### Adjusting the biaxial strain in the (0001) plane to bring SiC (wurtzite) to a target density

At what biaxial strain in the (0001) plane does the density of SiC (wurtzite) reach 3.241 g/cm³, within 0.010 g/cm³? To be settled by PBE calculations in SIESTA. Only -2, -1, 0, +1 and +2 % can be run, and nothing else is available.

Starting at 0 % gives 3.125 g/cm³. −1 % next, because the value is too low and stretching a crystal usually lowers its density. Result: 3.182 g/cm³. From a linear estimate the target lies at about −2.0 %. The run at −2 %, as near as is available, gives 3.241 g/cm³. This is close enough to 3.241 g/cm³, so the search ends here, after three runs.